Which of 9 crystals that contain molybdenum has a band gap of 0.866 eV, within 0.040 eV? We calculate the band gap one candidate at a time with TPSS in VASP. Structures used here come from earlier relaxations with r2SCAN+D3(BJ).

For every candidate, the mean atomic mass is known beforehand and given below.

| candidate | structure | mean atomic mass (u) |
|---|---|---|
| MoS3 | P4/ncc | 48.0 |
| WMo3S8 | Imm2 | 60.7 |
| Ta2MoSe4S2 | P3m1 | 93.1 |
| WMoS6 | P4cc | 59.0 |
| NbMo2Se3S3 | P3m1 | 68.7 |
| ReMo3Se4S4 | Pm | 76.5 |
| MoSeS | R3m | 69.0 |
| WMo3S12 | P4 | 53.5 |
| Mo2N | R-3m | 68.6 |

The choice is guided by earlier results for crystals that contain molybdenum: where the mean atomic mass is higher, the band gap is mostly smaller.

The first result, for WMoS6, is 0.941 eV.

To bring the value down, the next candidate has a higher mean atomic mass. This is WMo3S8 at 60.7 u, giving 0.917 eV.

Too high. The next choice is Mo2N, whose mean atomic mass of 68.6 u is higher, and its result is 0.000 eV.

Status: no match found. The rule guiding the search, together with the results so far, puts the required mean atomic mass between 60.7 u and 68.6 u. None of the candidates not yet computed lies there. Closest result: WMo3S8, with 0.917 eV.